### Biaxial strain in the (110) plane and the basal-plane lattice thermal conductivity at 300 K of TiO2 (I4_1/amd)

The aim was to find the biaxial strain in the (110) plane that brings the basal-plane lattice thermal conductivity at 300 K of TiO2 (I4_1/amd) to 9.5 W/(m K), within 0.2 W/(m K). I calculated it with PET-MAD-S 1.6 in UPET 0.3.1. The answer has to come from runs at 0, +1.5, +3 and +4.5 %, as I cannot run at any other setting.

I started at 0 %, which gives 10.5 W/(m K). At the extreme setting used first, the result was too high. I therefore turned to the remaining side and ran +3 %, which gives 8.2 W/(m K).

A straight line through the two latest runs points to about +1.3 %. The nearest available setting is +1.5 %, where I obtained 9.4 W/(m K). I accepted this value, since it lies within the tolerance, and made no further runs.